**Finding the thickness of a film with (110) faces that gives BP (zinc blende) a target ionisation energy**

For BP (zinc blende), we search for the thickness of a film with (110) faces that gives an ionisation energy of 5.59 eV within 0.01 eV, using PBE in Quantum ESPRESSO. A run is possible at 6.4, 8, 9.6 and 11.3 Å, and at no setting in between or beyond.

At 11.3 Å, the first calculation yields 5.56 eV.
A value that is too low at the outermost setting leaves only one direction open. The search therefore tries 9.6 Å next and obtains 5.59 eV.
The result is close enough to the target, and no further run is needed.